**Locating a crystal with a set ionisation energy among films with (100) faces that contain selenium**

Which of 13 films with (100) faces that contain selenium has an ionisation energy of 5.618 eV, within 0.050 eV? Candidates are run in turn with PBEsol in VASP.

Starting point: mean nearest-neighbour distance per candidate, from earlier calculations.

```json
[
  {"candidate": "Zn4CdSe4S(100)", "crystal structure": "Imm2", "film": "8.0 Å", "mean nearest-neighbour distance (Å)": 2.3727},
  {"candidate": "Bi2Se2O(100)", "crystal structure": "P4/nmm", "film": "4.0 Å", "mean nearest-neighbour distance (Å)": 2.4500},
  {"candidate": "Pb3TeSeS(100)", "crystal structure": "I4mm", "film": "8.7 Å", "mean nearest-neighbour distance (Å)": 2.8722},
  {"candidate": "SnPbTeSe(100)", "crystal structure": "P4/nmm", "film": "8.8 Å", "mean nearest-neighbour distance (Å)": 2.8970},
  {"candidate": "Zn5Te2Se3(100)", "crystal structure": "Imm2", "film": "4.1 Å", "mean nearest-neighbour distance (Å)": 2.4120},
  {"candidate": "MgScSe2I(100)", "crystal structure": "I-4m2", "film": "4.3 Å", "mean nearest-neighbour distance (Å)": 2.5606},
  {"candidate": "Zn5Se4S(100)", "crystal structure": "I-4m2", "film": "5.9 Å", "mean nearest-neighbour distance (Å)": 2.3627},
  {"candidate": "Cd3TeSeS(100)", "crystal structure": "Imm2", "film": "4.4 Å", "mean nearest-neighbour distance (Å)": 2.5426},
  {"candidate": "Bi2Se3(100)", "crystal structure": "Pnma", "film": "11.7 Å", "mean nearest-neighbour distance (Å)": 2.7687},
  {"candidate": "Zn2CdSeS2(100)", "crystal structure": "Imm2", "film": "3.9 Å", "mean nearest-neighbour distance (Å)": 2.2968},
  {"candidate": "Zn5TeSe2S2(100)", "crystal structure": "Imm2", "film": "8.0 Å", "mean nearest-neighbour distance (Å)": 2.3510},
  {"candidate": "In2SeS(100)", "crystal structure": "Pmn2_1", "film": "4.0 Å", "mean nearest-neighbour distance (Å)": 2.5848},
  {"candidate": "Hg5TeSe4(100)", "crystal structure": "I-4m2", "film": "6.6 Å", "mean nearest-neighbour distance (Å)": 2.6349}
]
```

Earlier results for films with (100) faces that contain selenium show that those with a larger mean nearest-neighbour distance mostly have a lower ionisation energy. This guides the choice of candidates.

First candidate: Zn5Se4S(100). Calculated ionisation energy: 5.675 eV.

The result is too high. Zn5Te2Se3(100), with a larger mean nearest-neighbour distance (2.4120 Å), follows and gives 5.626 eV.

The search ends here with this crystal. Total: two runs.